### Nb2CN (R-3m): finding the biaxial strain in the (10-10) plane that gives a chosen volume per atom

I looked for the biaxial strain in the (10-10) plane at which the volume per atom of Nb2CN (R-3m) hits 11.046 Å³ (tolerance 0.020 Å³), using PBEsol in VASP. Runs are only available at -1.5, -0.75, 0, +0.75 and +1.5 %.

The first run, at 0 %, gives 10.827 Å³. Since stretching a crystal usually gives it more volume and the value so far is too low, +1.5 % is the next setting to try. It gives 11.041 Å³. That is within the tolerance, so the search stops here.